Among 12 crystals of four elements, one with a mean nearest-neighbour distance of 2.6208 Å, within 0.0300 Å, is to be found. Candidates are calculated one at a time with PBEsol in GPAW 26.7.0.

The candidates, with their known mean atomic mass:

| candidate | structure | mean atomic mass (u) |
|---|---|---|
| Ta2NbSi3Ge3 | C2 | 84.1 |
| Al4AsP3O16 | I-4 | 22.2 |
| SrTiAl2O6 | R32 | 28.5 |
| RbLi2BiI6 | Fm-3m | 107.0 |
| K2NaRhF6 | Fm-3m | 31.8 |
| Li2WGeSe6 | R3 | 74.4 |
| MnIn4FeO8 | F-43m | 49.9 |
| InBSbAs | R3m | 80.6 |
| WMoSi2Ge2 | P4mm | 80.2 |
| Sc2TeSeO | R3m | 62.5 |
| Na4Au2TeC | Amm2 | 78.2 |
| ScFeBi2O6 | R3 | 61.5 |

Among crystals of four elements, a higher mean atomic mass has mostly gone with a larger mean nearest-neighbour distance in earlier results. The choice is guided by this. K2NaRhF6 is calculated first. Its mean nearest-neighbour distance comes out as 2.2006 Å. The value lies below the target. A higher mean atomic mass is therefore sought, and ScFeBi2O6, at 61.5 u, gives 2.0615 Å. Against the rule of thumb, ScFeBi2O6 moved the result away from the target. Clearly the mean atomic mass is not the only factor, and the search goes on. Since the last value falls short of the target, a candidate with a higher mean atomic mass is chosen. Ta2NbSi3Ge3 (84.1 u) gives 2.6001 Å. The crystal sought has been found.